Finding the pressure at which NaF (rock salt) reaches a target minimum direct gap

Exercise: at which pressure does the minimum direct gap of NaF (rock salt) reach 7.907 eV, within 0.040 eV? Calculations with r2SCAN+rVV10 in VASP 6.6.1 answer this. Only the settings 0, 3, 6 and 9 GPa can be used for runs.

At 0 GPa, the first run gives 7.411 eV. The first run, at an end of the range, falls short, so the remaining candidates all lie on one side of it. The next, 3 GPa, yields 7.681 eV. A straight line through the last two runs reaches the target at about 5.5 GPa. The nearest available setting is 6 GPa, which gives 7.920 eV. Close enough to 7.907 eV, within the tolerance. Done.